At which pressure does the density of KNbO3 (R3m) come to 4.72 g/cm³, within 0.01 g/cm³? This is determined below with PBEsol in Quantum ESPRESSO. The settings considered here are restricted to 0, 2, 4 and 6 GPa.

The first run, at 0 GPa, yields 4.66 g/cm³. It is known that pressure raises the density. With the current value too low, the calculation was therefore repeated at 4 GPa, which yielded 4.79 g/cm³.

A linear estimate from the last two runs places the target near 1.8 GPa. The closest setting available is 2 GPa, and it yields 4.73 g/cm³. With this value, the target of 4.72 g/cm³ is met within the tolerance, so the search was ended after three runs.